Goal: a minimum direct gap of 6.9 eV ± 0.3 eV among 13 crystals that contain fluorine. Candidates are calculated one by one (PBE+D3(BJ), CP2K 2026.2).

The table lists the formation energy of every candidate, as known from earlier calculations.

```
candidate,formation energy (eV/atom)
Rb4SrSe2F2 (P4/mmm),-1.583
RbIF2 (R-3m),-1.936
Na4SrSe2F2 (P4/mmm),-1.748
NaIF2 (R-3m),-1.749
K4SrSe2F2 (P4/mmm),-1.688
SrLi4Se2F2 (P4/mmm),-1.893
KF (rock salt),-2.819
KIF2 (R-3m),-1.916
NaF (rock salt),-2.793
MgB2F8 (P-3m1),-2.957
LiF (rock salt),-3.043
CsIF2 (R-3m),-1.977
Na2ClF (P4/mmm),-2.259
```

Among crystals that contain fluorine, a higher formation energy has mostly gone with a smaller minimum direct gap in earlier results, and the choice follows this. KIF2 comes first and yields 2.5 eV. Below the target, so a lower formation energy is needed: KF, at −2.819 eV/atom, gives 6.1 eV. A straight line through the last two results puts the target at a formation energy of about −3.020 eV/atom. Nearest among those left is LiF (−3.043 eV/atom), which gives 9.2 eV. By a straight line through the last two results, the target lies at a formation energy of about −2.877 eV/atom, so MgB2F8 (−2.957 eV/atom) is next: 8.1 eV. The search closes without a find. Between −2.957 eV/atom and −2.819 eV/atom, where the results and the guiding rule put the formation energy of the wanted crystal, there is no untried candidate. Of all results, the one for KF came closest, at 6.1 eV.